### Finding a crystal with a wanted minimum optical phonon frequency among crystals of the CdI2 type

Using rev-vdW-DF2 in Quantum ESPRESSO, I calculated the minimum optical phonon frequency for one candidate at a time, to find which of 14 crystals of the CdI2 type reaches 62.08 cm⁻¹ within 5.00 cm⁻¹. From earlier calculations, the mean nearest-neighbour distance of every candidate is already known. The values are as follows.

\begin{tabular}{lr}
\hline
candidate & mean nearest-neighbour distance (Å) \\
\hline
MgI2 & 2.93 \\
TiTe2 & 2.77 \\
HfS2 & 2.54 \\
ZrTe2 & 2.90 \\
ZrS2 & 2.57 \\
PtTe2 & 2.73 \\
TiSe2 & 2.55 \\
TiS2 & 2.42 \\
HfTe2 & 2.88 \\
CdI2 & 3.02 \\
SnSe2 & 2.75 \\
SnS2 & 2.60 \\
PdO2 & 2.03 \\
PbI2 & 3.25 \\
\hline
\end{tabular}

Among crystals of the CdI2 type, a larger mean nearest-neighbour distance has mostly gone together with a lower minimum optical phonon frequency in earlier results, and this guided the search.

The first candidate was SnSe2, for which the minimum optical phonon frequency came out as 118.93 cm⁻¹. Since this exceeds the target, I turned to a crystal with a larger mean nearest-neighbour distance, namely ZrTe2 (2.90 Å), and obtained 99.85 cm⁻¹. Joining the last two results by a straight line suggests a mean nearest-neighbour distance of about 3.20 Å. I took PbI2 (3.25 Å), the nearest of those left, and obtained 59.04 cm⁻¹. This crystal is therefore the one sought, found after three runs.